We search 13 crystals of space group Pm for a formation energy of -0.915 eV/atom, within 0.020 eV/atom. One candidate is calculated at a time, with PBEsol in GPAW. The mean atomic mass is already known for each candidate:

| candidate | mean atomic mass (u) |
|---|---|
| CuAg4AuSn4 | 116.68 |
| KCuH2O2 | 22.78 |
| Zn2Hg4Te3Se3 | 129.40 |
| Ti7NiSi8 | 38.65 |
| Pb4Te3S | 155.46 |
| Ru3W3P2 | 114.58 |
| PdIrSiGe | 99.84 |
| HfNb3Si4 | 71.19 |
| Zn2Cd2TeSe3 | 90.01 |
| Ni2IrRuSi4 | 65.38 |
| Zr4GeSb7 | 107.49 |
| Zn2Pb2TeSe3 | 113.71 |
| GaAgSeS | 72.16 |

Earlier results for crystals of space group Pm show that those with a higher mean atomic mass mostly have a higher formation energy. This guides the choice. First candidate: Zn2Hg4Te3Se3. Result: -0.282 eV/atom. Above the target, so we move to a lower mean atomic mass. Ti7NiSi8 has 38.65 u and gives -0.716 eV/atom. Too high. We pick a candidate with a lower mean atomic mass, KCuH2O2 (22.78 u). The result is -0.922 eV/atom. This is the crystal the search looked for.